The question is which of 11 crystals of three elements has an effective electron mass of 0.857 mₑ, within 0.020 mₑ. The effective electron mass is calculated for one candidate at a time with revTPSS in VASP. All calculations start from structures previously relaxed with r2SCAN+D3(BJ).

Each candidate's band gap, known from earlier calculations, appears in the following table.

```json
[
  {"candidate": "Ga2TeSe", "structure": "P6_3mc", "band gap (eV)": 0.68},
  {"candidate": "CdSnS2", "structure": "R3m", "band gap (eV)": 0.84},
  {"candidate": "Hg2TeO3", "structure": "Pma2", "band gap (eV)": 2.07},
  {"candidate": "W4Se5S3", "structure": "P3m1", "band gap (eV)": 0.70},
  {"candidate": "Ag2TeO3", "structure": "Pma2", "band gap (eV)": 1.39},
  {"candidate": "Li2TeO3", "structure": "Cmm2", "band gap (eV)": 2.73},
  {"candidate": "InB5N6", "structure": "P-62m", "band gap (eV)": 3.24},
  {"candidate": "AuBiF4", "structure": "Cmmm", "band gap (eV)": 0.46},
  {"candidate": "MgSn3O4", "structure": "Pmm2", "band gap (eV)": 0.35},
  {"candidate": "AuBiCl4", "structure": "Cmmm", "band gap (eV)": 0.98},
  {"candidate": "MgSn3O4", "structure": "P4mm", "band gap (eV)": 0.95}
]
```

Among crystals of three elements, a larger band gap has mostly gone with a larger effective electron mass in earlier results. The choice of candidates follows this trend.

A first calculation, for AuBiF4, yields an effective electron mass of 0.658 mₑ. The value lies below the target, so the search turns to a larger band gap and takes Ag2TeO3, at 1.39 eV. This gives 0.721 mₑ. With the result too low, Hg2TeO3 is chosen for its larger band gap of 2.07 eV. It yields 0.659 mₑ. The result for Hg2TeO3 moved away from the target, against the rule of thumb, so the band gap is not all that counts. The search continues. With the result too low, Li2TeO3 is chosen for its larger band gap of 2.73 eV. It yields 0.853 mₑ. That value lies close enough to 0.857 mₑ, and this crystal ends the search after four runs.